The question here is at which share of Si replaced by Ge the lattice parameter a of AlCo2Si2 (P-3m1) reaches 6.803 Å, within 0.010 Å. I answered it with PBEsol calculations in VASP 6.6.1. Only a fixed set of settings could be run, namely 0, 25, 50, 75 and 100 %.

The starting point was 50 %, where the value came out as 6.841 Å.

Too high a value and no indication of direction led to a second run, at 0 %, which yielded 6.746 Å.

A straight line through the last two runs reaches the target at about 30 %. The nearest available setting is 25 %, and it gave 6.798 Å.

Since this value lies within the tolerance, no further runs were needed, and the search took three runs in total.